The task is to find, among 13 crystals that contain nitrogen, a crystal whose formation energy is −1.1713 eV/atom within 0.0600 eV/atom. Calculations with PET-OMAD-S in UPET treat one candidate after another. Earlier calculations give the volume per atom of each candidate:

```
candidate   structure  volume per atom (Å³)
CdGeN2           P3m1                 13.37
Na3Cu3AsN        Pmmm                 25.71
HfZnN2           P3m1                 11.84
Ga2PN            R-3m                 12.82
Ga2InBiN2        P3m1                 18.00
Ga2In3Sb4N        R3m                 27.95
Sc4In3N7          R3m                 11.74
AlGa4SbN6        P3m1                 12.14
Ta2V2CN3        P-6m2                  9.73
YSc3InN5          R3m                 12.03
ScAl2GaN4        P4mm                  9.40
CaMg2AsN       P4/mmm                 16.90
Ti2MoN3         P-3m1                  9.46
```

Previous work on crystals that contain nitrogen shows that their volumes per atom and formation energies mostly increase together, which guides the selection. Starting with Ta2V2CN3, we obtain a formation energy of −0.9999 eV/atom. To lower the result, we choose ScAl2GaN4, whose volume per atom of 9.40 Å³ is smaller. The calculation gives −1.1842 eV/atom. This crystal is therefore the one sought, and the search ends after two runs.